Target volume per atom for NaH (rock salt): search over the share of Na replaced by K

For NaH (rock salt), the share of Na replaced by K is to be found at which the volume per atom comes to 14.60 Å³, with a tolerance of 0.50 Å³. The runs are done with PBEsol in GPAW. No settings other than 0, 25, 50, 75 and 100 % are accessible for the runs.

At 100 %, a value of 21.63 Å³ is found in the first run. Too high a value was returned by the first run, made at an extreme setting. This left settings on a single side, of which 50 % was taken next. It gave 18.05 Å³. Linear estimation from the last two runs points to about 2 %, so 0 % is used as the nearest setting. This yields 13.68 Å³. The results at 0 % and 50 % lie on either side of the target. A run at 25 %, in between, gives 16.00 Å³. The search ends without a setting inside the tolerance. Of the two neighbouring settings 0 % and 25 %, whose results enclose the target of 14.60 Å³, the closer one is 0 %, at 13.68 Å³. Linear interpolation between them places 14.60 Å³ at about 10 %.